We look for the thickness of a film with (111) faces that brings the electron affinity of CdF2 (fluorite) to 4.700 eV, with a tolerance of 0.004 eV. Each run uses r2SCAN in the unnamed code. You can run the calculation only at 9.5, 12.7, 15.8 and 19 Å.

A first calculation at 15.8 Å gives 4.686 eV. This lies too low. To learn which way the value moves, a second run at 9.5 Å follows, giving 4.618 eV. The direction was wrong. A run at 19 Å, on the opposite side, gives 4.702 eV. This lies within the tolerance, so the search stops.